The aim is to find the biaxial strain in the (110) plane that brings the strain normal to the plane of ZrHfPb2O6 (P4mm) to 1.11 % within 0.10 %. We calculate this with r2SCAN in VASP 6.6.1. We compute this quantity only at -1.6, -0.8, +0.8 and +1.6 %.

The search begins at +0.8 %, which yields −0.52 %. With the current value too low, we turn to −1.6 %, because a crystal that is stretched in a plane usually gets thinner across it. This run yields 1.06 %. With this value inside the tolerance around the target of 1.11 %, the search concludes.